At which strain along [0001] under uniaxial stress does the transverse strain of CuAuSn2 (P-3m1) reach -0.459 %, within 0.100 %? This is answered here by calculations with PET-OMAD-S in UPET 0.3.1. For reference, the available settings are -3, -1.5, +1.5 and +3 %, and no others.

Starting at +3 %, the calculation gives -0.985 %. The current value is too low. From physics, a crystal that is stretched in one direction usually shrinks across it, so the search steps to +1.5 %. This gives -0.501 %. The result meets the target within the tolerance, which ends the search after two runs.